Finding the biaxial strain in the (0001) plane at which CdCO3 (R-3c) reaches a target band gap

The question is at which biaxial strain in the (0001) plane the band gap of CdCO3 (R-3c) reaches 2.119 eV, within 0.020 eV. This can be answered with calculations using rVV10 in Quantum ESPRESSO 7.5. Only the following settings can be run: 0, +1.5, +3 and +4.5 %.

At 0 % the result is 2.501 eV. At an end of the range, the first value was too high. There is nothing further out to try, so the search steps inward to +1.5 %, where the value is 2.397 eV. A straight line through the last two runs reaches the target at about +5.5 %. The nearest available setting is +4.5 %, which gives 2.112 eV. That falls within the tolerance around the target, which ends the search.